A crystal with the wanted maximum zone-centre phonon frequency without LO shift among crystals of space group P3m1

Which of these 14 crystals of space group P3m1 has a maximum zone-centre phonon frequency without LO shift of 262.9 cm⁻¹, within 20.0 cm⁻¹? I calculated the maximum zone-centre phonon frequency without LO shift one candidate at a time with PBEsol in VASP. Earlier calculations give the bulk modulus of every candidate, listed below.

| candidate | bulk modulus (GPa) |
|---|---|
| TaNb2CN2 | 328 |
| BeCd5Te4Se2 | 46 |
| CuSbS2 | 82 |
| YAlInN3 | 191 |
| In4Sb2AsP | 49 |
| Hg4SeS3 | 59 |
| HgPb2TeS2 | 27 |
| AlIn2N3 | 152 |
| Al2GaSb3 | 53 |
| Zn2Cd2TeSe3 | 54 |
| Zn2Cd2TeS3 | 59 |
| Hg4TeS3 | 53 |
| MgBeO2 | 151 |
| Mg2HgTe2S | 42 |

Earlier results for crystals of space group P3m1 show that those with a higher bulk modulus mostly have a higher maximum zone-centre phonon frequency without LO shift as well. That guides which candidate to try.

Candidate 1 is Zn2Cd2TeSe3, with a maximum zone-centre phonon frequency without LO shift of 223.8 cm⁻¹. That's too low, so next is a crystal with a higher bulk modulus: Hg4SeS3, at 59 GPa. It gives 278.1 cm⁻¹. So this crystal is the one, and no further candidates need checking.